**Crystals that contain aluminium screened for a given formation energy**

We searched 16 crystals that contain aluminium for one with a formation energy of -1.22 eV/atom, within 0.06 eV/atom, calculating the formation energy of each candidate in turn with PBE in CP2K.

Before the search began, we collected the mean nearest-neighbour distance of each candidate from earlier calculations, as shown in the table.

| candidate | structure | mean nearest-neighbour distance (Å) |
|---|---|---|
| AlGaIn4Sb6 | Pm | 2.778 |
| LuAlNiRe | F-43m | 2.747 |
| AlGa7As6N2 | R3 | 2.173 |
| Al5NiRh2 | Pmm2 | 2.521 |
| ScAl2Ga2N5 | R3m | 1.952 |
| YAlN2 | R3m | 2.005 |
| AlSbO4 | P6_3mc | 1.765 |
| ScAl3O6 | Cm | 1.907 |
| AlBSbN | Pmm2 | 1.905 |
| Al4SbAsP2 | Pmm2 | 2.456 |
| Al5Ni | R-3c | 2.714 |
| AlIn3Sb4 | P-43m | 2.786 |
| Al2GaAsP2 | I-4m2 | 2.407 |
| TaAl | C2/m | 2.816 |
| AlGaCo | half-Heusler | 2.455 |
| AlIn2AsP2 | I-4m2 | 2.517 |

Previous results for crystals that contain aluminium pointed to a higher formation energy in those with a larger mean nearest-neighbour distance, and this served as the guide for the search. ScAl3O6 was taken first, and its formation energy came out at -2.88 eV/atom. Since the value was too low, the next candidate had a larger mean nearest-neighbour distance. This was Al5Ni, with a mean nearest-neighbour distance of 2.714 Å, and it gave -0.09 eV/atom. A linear estimate based on the last two results gave a mean nearest-neighbour distance of about 2.387 Å. Al2GaAsP2, with 2.407 Å, came nearest of the candidates left and gave -0.53 eV/atom. Since the value was too high, the next candidate had a smaller mean nearest-neighbour distance. This was YAlN2, with a mean nearest-neighbour distance of 2.005 Å, and it gave -1.21 eV/atom. That result matched -1.22 eV/atom within the tolerance, so the search stopped after four runs.